Search over the biaxial strain in the (0001) plane for a desired Fermi velocity of MnTe (NiAs type)

For MnTe (NiAs type), the aim is a Fermi velocity of 3.29 ×10⁵ m/s within 0.04 ×10⁵ m/s. The biaxial strain in the (0001) plane is varied, and each setting is calculated with r2SCAN in GPAW. These calculations start from structures that had previously been relaxed with LDA. Only the settings -1.2, 0, +1.2 and +2.4 % were available for the runs.

Starting at -1.2 %, we obtain 2.83 ×10⁵ m/s. With the first run at the extreme setting and its value too low, there is no room to move outward. The search proceeds with 0 % and obtains 3.04 ×10⁵ m/s. A straight line through the last two runs reaches the target at about +1.4 %. The nearest available setting is +1.2 %, which gives 3.29 ×10⁵ m/s. This is within the tolerance, and the search ends with three runs in total.